### Screening crystals of four elements for a chosen value of the minimum direct gap

The task is to find, among 10 crystals of four elements, a crystal whose minimum direct gap is 0.8 eV to within 0.1 eV. Candidates are computed one by one with rev-vdW-DF2 in CP2K. The crystal structures had been relaxed beforehand with a different method, PBEsol.

We already have the mean atomic mass for all candidates. These values are listed here.

| candidate | structure | mean atomic mass (u) |
|---|---|---|
| Ta2NbSbO10 | Pm | 52.6 |
| MgAlPO5 | P2_1/c | 20.3 |
| MgHfAl2O6 | P4/mmm | 35.3 |
| Sc2AlGa2N5 | R3m | 32.6 |
| Y2Sc2InN5 | R3m | 45.3 |
| Al2Ga3Sb4As | Cm | 82.5 |
| Al3InSb3As | R3m | 79.5 |
| ScAlGaN3 | P3m1 | 30.6 |
| MgPb3Te2Se2 | R3m | 132.4 |
| HfAl2PbO6 | P4/mmm | 53.6 |

We choose with a rule drawn from earlier results for crystals of four elements: a higher mean atomic mass mostly means a smaller minimum direct gap.

The search begins with MgHfAl2O6, which gives 2.9 eV. That is too high, so next we take a crystal with a higher mean atomic mass: Al2Ga3Sb4As, whose mean atomic mass is 82.5 u. It gives 0.4 eV. Fitting a straight line to the last two results gives a mean atomic mass of about 74.9 u for the target. The best match left is Al3InSb3As, with 79.5 u, and it gives 0.8 eV. That matches 0.8 eV within the tolerance, so this crystal is the one sought, found after three runs.